My aim was to find the shear strain between [010] and [100] for which the Fermi velocity of FeCoNiPt (Pmmm) comes to 3.591 ×10⁵ m/s with an accuracy of 0.004 ×10⁵ m/s. I did this with WC in FLEUR. All structures were taken from an earlier relaxation with PBEsol. I could only run the calculations at 0, +1.5, +3 and +4.5 %.

The first calculation was at 0 %, and the result was 3.605 ×10⁵ m/s.

Since I had started at one end of the range and the result was too high, I could only move in one direction. I chose +3 % next, and it gave 3.564 ×10⁵ m/s.

A straight line through the last two runs reaches the target at about +1.0 %. The nearest setting I could use was +1.5 %, and it gave 3.592 ×10⁵ m/s.

Since this lies within the tolerance, I took it as the final result and stopped.